Screening of crystals that contain zirconium for a chosen density of states near the Fermi level

Among 10 crystals that contain zirconium, one with a density of states near the Fermi level of 0.98 states/eV per atom to within 0.02 states/eV per atom was sought. Candidates were calculated one at a time with HSE06 in the unnamed plane-wave code. Each candidate's volume per atom has been obtained in earlier calculations. The values are summarised in the following table.

| candidate | structure | volume per atom (Å³) |
|---|---|---|
| ZrVW2N2 | Amm2 | 12.523 |
| Zr2Ni | I4/mcm | 18.279 |
| Zr4CN3 | Cmmm | 12.129 |
| Zr2VC3 | P-3m1 | 11.409 |
| ZrSn2 | Cmcm | 22.832 |
| Zr2N | CdI2 type | 16.293 |
| ScZrN2 | R-3m | 11.569 |
| Zr3Ag | I4/mmm | 21.385 |
| Zr2CN | Pnnm | 12.395 |
| Zr2C | R-3m | 17.165 |

Earlier results for crystals that contain zirconium show that those with a larger volume per atom mostly have a higher density of states near the Fermi level. This trend guided the choice of candidates.

Calculation starts with Zr2N, which gives 0.63 states/eV per atom. Since the value is below the target, the next choice is Zr3Ag, whose volume per atom is larger at 21.385 Å³. The result is 0.97 states/eV per atom. This matches 0.98 states/eV per atom within the tolerance, and the search ends with this crystal.